## CuSbS2 (Pnma): setting the lattice thermal conductivity at 300 K by biaxial strain in the (100) plane

For CuSbS2 (Pnma), the question is which biaxial strain in the (100) plane gives a lattice thermal conductivity at 300 K of 2.9 W/(m K), to within 0.1 W/(m K). It is answered with PBEsol calculations in the unnamed plane-wave code. Runs can be performed only at -2.4, -1.2, 0, +1.2 and +2.4 %.

A first run at 0 % yields 3.3 W/(m K). This is too high, and one run does not show which way to move, so a second run is made at +2.4 %. It gives 2.4 W/(m K).

The straight line through the two most recent runs meets the target at about +1.1 %. At +1.2 %, the nearest setting, the result is 2.9 W/(m K). That is close enough to 2.9 W/(m K), and the search finishes here.